# Matching a target ionisation energy within a set of sheets that contain tin

The question here is which of 9 sheets that contain tin has an ionisation energy of 5.535 eV, within 0.040 eV, where the ionisation energy is calculated with LDA in SIESTA 5.4.2 one candidate at a time. Before these calculations, all structures were relaxed with rev-vdW-DF2.

We start from the band gap of each candidate, which earlier calculations provide, as shown in the following table.

| candidate | form | band gap (eV) |
|---|---|---|
| HfSnO3 | single layer | 3.4 |
| BaSnF4 | single layer | 4.3 |
| SnSe | 2 layers | 0.8 |
| SnSb2Te4 | single layer | 0.7 |
| GeSnSb4Te8 | 2 layers | 0.4 |
| ZrSnF6 | 2 layers | 4.0 |
| SnO | 4 layers | 0.4 |
| GeSnPI | single layer | 1.0 |
| SnBiSbTe4 | single layer | 0.7 |

For sheets that contain tin, earlier results suggest that the band gap and the ionisation energy mostly rise together, so those with a larger band gap tend to have a higher ionisation energy. This guides the choice. For ZrSnF6, the first candidate, the calculation yields 6.575 eV. Because the result is too high, we choose GeSnPI next, whose band gap of 1.0 eV is smaller. Its value is 5.478 eV. Below target. A candidate with a larger band gap is taken: HfSnO3, band gap = 3.4 eV, giving 5.548 eV. The calculation for HfSnO3 gives 5.548 eV, which meets the target of 5.535 eV. In total, three runs were needed.